# Volume per atom of MgZn3O4 (P3m1) as a function of biaxial strain in the (0001) plane

We look for the biaxial strain in the (0001) plane that brings the volume per atom of MgZn3O4 (P3m1) to 11.68 Å³. A deviation of 0.01 Å³ is allowed. The method is PET-MAD-S 1.6, in UPET. Runs are possible only at -1, -0.5, 0, +0.5 and +1 %.

Start at 0 %. The result is 11.80 Å³.

The result is too high. Recall that stretching a crystal usually gives it more volume. We therefore try -1 % and get 11.68 Å³.

The result is close enough to 11.68 Å³. The search ends after two runs.